Target: a minimum optical phonon frequency of 121 cm⁻¹ for Mg4ZnCdO6 (P2/m), within 1 cm⁻¹, reached by adjusting the pressure. Each run is a PBEsol calculation in VASP 6.6.1. Only the settings 0, 4, 8, 12 and 16 GPa can be used for runs.

A first run at 0 GPa gives 109 cm⁻¹.

An extreme setting was used first and produced a result below the target. Only one side of the range is left to search. 8 GPa gave 125 cm⁻¹.

The target is enclosed by the runs at 0 GPa and 8 GPa, so 4 GPa is run next and gives 119 cm⁻¹.

The results of 4 GPa and 8 GPa, two neighbouring settings, lie on either side of 121 cm⁻¹. Neither is within the tolerance, so no setting is found. The nearer result is that of 4 GPa, 119 cm⁻¹. Interpolating linearly gives an estimate of about 5.3 GPa.